## Finding the right ionisation energy among films with (11-20) faces that contain phosphorus

This search goes through 12 films with (11-20) faces that contain phosphorus looking for an ionisation energy of 3.8 eV (tolerance 0.1 eV). Each candidate is calculated on its own, using PBEsol in the unnamed code. From earlier calculations we already know the mean nearest-neighbour distance for every candidate. Here they are:

| candidate | crystal structure | film | mean nearest-neighbour distance (Å) |
|---|---|---|---|
| GaIn2P3(11-20) | P3m1 | 6.1 Å | 2.43 |
| MgZnCdP2(11-20) | – | 8 Å, Cd at the surface | 2.49 |
| Ta6SbAs2P3(11-20) | – | 10 Å, Sb at the surface | 2.52 |
| GaIn4P5(11-20) | R3m | 8.2 Å | 2.47 |
| AlGaSbP(11-20) | R3m | 8.3 Å | 2.43 |
| CdGeAsP(11-20) | R3m | 10.2 Å | 2.41 |
| Ga2PN(11-20) | P3m1 | 5.3 Å | 2.00 |
| Zn7Al7Sb2P5S7(11-20) | – | 13 Å, Sb at the surface | 2.31 |
| AlGaInP3(11-20) | P3m1 | 5.9 Å | 2.37 |
| In3AsPN(11-20) | P3m1 | 6.0 Å | 2.34 |
| B2PN(11-20) | P3m1 | 10.1 Å | 1.63 |
| Sr2Au2AsP(11-20) | P-6m2 | 11.0 Å | 2.68 |

The choice is guided by earlier results for films with (11-20) faces that contain phosphorus, where a larger mean nearest-neighbour distance mostly came with a lower ionisation energy. We started with Ga2PN(11-20). Its ionisation energy comes out at 5.4 eV. The last result is above the target, so the search moves to a larger mean nearest-neighbour distance. Sr2Au2AsP(11-20), with 2.68 Å, gives 3.8 eV. So this crystal is the one the search was after. Done after two runs.